The goal is a minimum direct gap of 2.65 eV for GaAlN2 (P3m1), with a tolerance of 0.01 eV. We vary the biaxial strain in the (10-10) plane and calculate each case with PBE in ABINIT. Only a fixed set of settings can be run: -2.4, -1.6, -0.8 and 0 %.

At -1.6 %, the starting point, the value comes out as 2.73 eV. The result is too high, but one point alone does not show the direction. A second run at -2.4 % gives 2.77 eV. A linear estimate from the last two runs puts the target at about 0.00 %. The closest setting we can use is 0 %, and it gives 2.61 eV. A straight line through the last two runs reaches the target at about -0.60 %. The nearest available setting is -0.8 %, which gives 2.67 eV. No available setting meets the target. Between the neighbours -0.8 % and 0 % the result crosses 2.65 eV, but both miss it by more than the tolerance. The nearer one is -0.8 %, which gives 2.67 eV. Drawing a straight line between them, we would expect the target at about -0.53 %.